A density of 2.61 g/cm³, within 0.50 g/cm³, is the target for a search among 11 crystals that contain carbon. The calculations use r2SCAN in VASP, one candidate after another.

The mean atomic mass of each candidate is already known:

| candidate | mean atomic mass (u) |
|---|---|
| Ti3C2 (P-6m2) | 33.52 |
| CO2 (I-42d) | 14.67 |
| Be3C2 (P-3m1) | 10.21 |
| MgC2 (P4_2/mnm) | 16.11 |
| NbC (rock salt) | 52.46 |
| Pt3AlC (Pm-3m) | 124.85 |
| SiC (R3m) | 20.05 |
| H4CO (P1) | 5.34 |
| Ta3C2 (P-3m1) | 113.37 |
| LaRh3C (Pm-3m) | 91.93 |
| SiC (P1) | 20.05 |

Among crystals that contain carbon, a higher mean atomic mass has mostly gone with a higher density in earlier results, and the search uses this as a guide.

The calculation for SiC (R3m) comes first and yields 3.22 g/cm³.

To lower the result, a crystal with a lower mean atomic mass is taken: CO2 (14.67 u). Its result is 3.20 g/cm³.

The result is too high. A crystal with a lower mean atomic mass follows, Be3C2 at 10.21 u, and gives 2.37 g/cm³.

This is the crystal that was looked for, and the search stops here.